Which of 11 crystals that contain cobalt has a mean nearest-neighbour distance of 2.3990 Å, within 0.0200 Å, is examined here with SevenNet-l3i5 in SevenNet 0.13.0, the mean nearest-neighbour distance being calculated for one candidate at a time. Known values of the mean atomic mass for the candidates are collected in the following table.

| candidate | mean atomic mass (u) |
|---|---|
| BaMnCoAs2 (I-4m2) | 80.2 |
| Ga2Co3Sn2 (Cm) | 79.1 |
| CoSi (Pnma) | 43.5 |
| TiCo2IrSi4 (Pm) | 58.8 |
| CoNiPt2 (Cm) | 126.9 |
| Co3S4 (Fd-3m) | 43.6 |
| TiCoNiIr (Pmmm) | 89.4 |
| Co3B (Pnma) | 46.9 |
| CoNiCuPd (Pmm2) | 71.9 |
| FeCoNi (I4mm) | 57.8 |
| AlCo3 (Cu3Au type) | 50.9 |

Earlier results for crystals that contain cobalt show that those with a higher mean atomic mass mostly have a larger mean nearest-neighbour distance. This trend was used to guide the choice of candidates.

A value of 2.2904 Å is found for the first candidate, CoSi. To raise the result, a crystal with a higher mean atomic mass is selected: TiCo2IrSi4 (58.8 u). Its calculation yields 2.3885 Å. The target of 2.3990 Å is reached within the tolerance, and the search was completed after two runs with this crystal.